A series of PBE calculations in Quantum ESPRESSO was undertaken to establish the pressure at which the mean nearest-neighbour distance of HfN (rock salt) lies within 0.001 Å of 2.266 Å. Runs are possible at 0, 1.5, 3 and 4.5 GPa and at no other settings.

The initial run was made at 0 GPa and produced 2.272 Å.
Because pressure usually brings the atoms closer together, a value that is too high indicates which side of the range to pursue. The run at 1.5 GPa was chosen on that basis and yields 2.268 Å.
The last step went in the right direction but not far enough, so the next run was made further on, at 3 GPa. It gave 2.263 Å.
The available settings do not permit a result within the tolerance. The results for 1.5 GPa and 3 GPa, which are adjacent, bracket the target of 2.266 Å without either falling inside the tolerance. The setting 1.5 GPa comes nearest, with 2.268 Å, and linear interpolation gives an estimate of about 2.1 GPa for the target.